For CsBr (CsCl type), I searched for the share of Br replaced by I that gives a band gap of 4.56 eV within 0.03 eV, using AM05 in SIESTA. Only 0, 25, 50, 75 and 100 % can be run, and nothing in between.

The initial calculation at 25 % gives 4.25 eV.

That is too low, and one run does not show which direction helps, so I ran 0 % as well: 4.55 eV.

That is close enough to 4.56 eV to be within the tolerance, so no further runs are needed.